A screen of cadmium-doped crystals by maximum gap near the Fermi level

The runs below search 10 cadmium-doped crystals for one whose maximum gap near the Fermi level is 0.98 eV, allowing 0.09 eV either way. Each run covers one candidate and uses rev-vdW-DF2 in VASP.

For each candidate, the distance to the site's neighbours is already known from previous calculations. These values are listed below.

```
candidate   crystal structure                      defect  mean distance to neighbours (Å)
Sb2Te3                   R-3m  Cd-doped, cell of 35 atoms                            3.075
BiSb3Te5Se                R3m  Cd-doped, cell of 30 atoms                            3.064
ScAlSe3                  P3m1  Cd-doped, cell of 35 atoms                            2.638
Li2O             antifluorite  Cd-doped, cell of 48 atoms                            2.316
Bi2BrClO2                P4mm  Cd-doped, cell of 24 atoms                            2.379
MnPS3                    C2/m  Cd-doped, cell of 30 atoms                            2.708
Ga2In2Te3S               P3m1  Cd-doped, cell of 32 atoms                            2.805
AgNO2                    Imm2  Cd-doped, cell of 32 atoms                            2.392
CrCl3                     R-3  Cd-doped, cell of 32 atoms                            2.601
BiSbTe2Se                  Cm  Cd-doped, cell of 30 atoms                            3.039
```

Within cadmium-doped crystals, previous results show an opposite trend between the two properties: as the distance to the site's neighbours increases, the maximum gap near the Fermi level mostly decreases. The next candidate is chosen with this in mind.

First, Cd-doped CrCl3 is calculated. Its maximum gap near the Fermi level is 1.61 eV. The last result is too high, so a crystal with a larger distance to the site's neighbours is next: Cd-doped Ga2In2Te3S, whose distance to the site's neighbours is 2.805 Å. It gives 0.27 eV. By a linear estimate from the last two results, the target corresponds to a distance to the site's neighbours near 2.697 Å. The closest remaining candidate is Cd-doped MnPS3 (2.708 Å), which yields 0.94 eV. This crystal meets the target of 0.98 eV, which ends the search.